## Finding the strain along [100] under uniaxial stress that gives Ta2NbSbO10 (Pm) a chosen band gap

We want to know at which strain along [100] under uniaxial stress the band gap of Ta2NbSbO10 (Pm) reaches 1.04 eV, within 0.01 eV. We answer this with PBE calculations in SIESTA. Runs are available at -1, 0, +1 and +2 % and at no other settings.

The search opens with a run at 0 %, which gives 0.94 eV.

Since the result is below the target and one run gives no direction, we add a run at -1 %, which yields 1.03 eV. With this result inside the tolerance, we stop after two runs.